## Pressure needed for a chosen mean nearest-neighbour distance in NaBi (P4/mmm)

Target: a mean nearest-neighbour distance of 3.382 Å for NaBi (P4/mmm), within 0.003 Å. Setting: pressure. Method: PBEsol in Quantum ESPRESSO. For this, the options are 0, 0.5, 1 and 1.5 GPa, with nothing outside that list.

The first run, at 0 GPa, gives 3.400 Å.

So far the result is too high, and pressure usually brings the atoms closer together. That points to 0.5 GPa, and the run there gives 3.381 Å. That is within tolerance of the target, so the search stops here after two runs.